### Locating a chosen effective electron mass among single layers

The search concerns 12 single layers, and the goal is an effective electron mass of 0.35 mₑ, within 0.02 mₑ. With LDA in PySCF, the candidates are calculated one at a time. The structures used here are those obtained from a preceding relaxation with PBE+D3(BJ).

Values of the band gap, known from earlier calculations, are available for all candidates and are gathered below.

```
candidate    band gap (eV)
SnS2                  1.43
As2Se3                0.71
BiSb3Te4Se2           0.69
BiSbTe3               0.78
GeSn3Se8              0.35
MoS2                  1.81
Bi2Sb2Te5Se           0.70
PtSnS4                1.26
AuAsP2Se7             0.52
ZrAsBr                1.62
Sn3Se4S2              0.80
Bi2S3                 1.31
```

For single layers, earlier results link a larger band gap to a larger effective electron mass in most cases. The choice of the next candidate follows this rule. A first calculation, for Bi2S3, yields an effective electron mass of 0.28 mₑ. Being too low, the value points to a larger band gap. Accordingly, ZrAsBr (1.62 eV) is calculated next, giving 1.60 mₑ. Above the target as it is, this result calls for a crystal with a smaller band gap. The choice falls on SnS2, with 1.43 eV, which gives 0.36 mₑ. With this result inside the tolerance, the search among the crystals stops here.